On the choice of share of Te replaced by Se for a given longitudinal speed of sound of SrTe (rock salt)

The aim is to find the share of Te replaced by Se at which the longitudinal speed of sound of SrTe (rock salt) reaches 3.75 km/s, within 0.03 km/s. This is determined by a series of PBEsol calculations in VASP 6.6.1. Calculations are available only at the following settings: 0, 25, 50, 75 and 100 %.

The first run, at 100 %, gives 4.27 km/s. The initial calculation was made at an extreme setting and produced a value above the target. This leaves only settings on one side, and the search proceeds to 75 %, for which the result is 4.07 km/s. A straight line through the last two results reaches the target at about 35 %. The nearest available setting, 25 %, gives 3.75 km/s. With this result inside the tolerance, the search is complete after three runs.